For Ni2Pd4Ge3 (Amm2), I searched for the share of Pd replaced by Li that gives a lattice parameter c of 6.499 Å within 0.003 Å, using r2SCAN in VASP. There are no runs outside 0, 6.25, 12.5 and 25 %, so intermediate settings cannot be checked.

Starting at 12.5 % gives 6.544 Å. The value is above target. To find the direction, a second run at 25 % gives 6.608 Å. A straight line through the last two runs hits the target at about 3.7 %. The nearest available setting is 6.25 %, which gives 6.505 Å. Continuing in the same direction to 0 % gives 6.498 Å. That is close enough to 6.499 Å to be within the tolerance, so no further runs are needed. The exact value 6.499 Å lies at about 0.89 %, by interpolation between runs.